Question: at which biaxial strain in the (001) plane does the volume per atom of Mg3Br4F2 (I4/mmm) reach 26.4 Å³, within 0.1 Å³? Calculations with PBEsol in SIESTA answer it. Settings are limited to -1.2, 0, +1.2 and +2.4 %.

Starting at +2.4 % gives 26.6 Å³.

Stretching a crystal usually gives it more volume. With the current value too high, the next setting is 0 %, which yields 25.4 Å³.

Since the results at 0 % and +2.4 % bracket the target, +1.2 % is tried next and gives 26.0 Å³.

No setting meets the target 26.4 Å³. The neighbouring settings +1.2 % and +2.4 % bracket it without either result falling within tolerance, and +2.4 % comes closest with 26.6 Å³. Linear interpolation between them puts the target near +2.0 %.

The table lists every run from this page in the order it was made.

```
strain (%)  volume per atom (Å³)
2.4                         26.6
0                           25.4
1.2                         26.0
```